We look for the share of Pb replaced by Cd at which the lattice parameter c of Pb2SeS (P4/mmm) reaches 6.09 Å within 0.03 Å, and answer this with PBEsol calculations in CP2K. Calculations are possible at 0, 25, 50, 75 and 100 % and at no intermediate or further settings.

Our first run uses 25 % and returns 5.95 Å. Since the result is too low and one run does not fix the direction, a second run follows at 50 %. It gives 5.69 Å. A straight line through the two latest results crosses the target near 12 %. We therefore calculate at 0 %, the nearest setting, and get 6.09 Å. This is close enough to the target of 6.09 Å, which ends the search after three runs.

For reference, the table below collects every run from the preceding paragraphs in chronological order.

| share replaced (%) | c (Å) |
|---|---|
| 25 | 5.95 |
| 50 | 5.69 |
| 0 | 6.09 |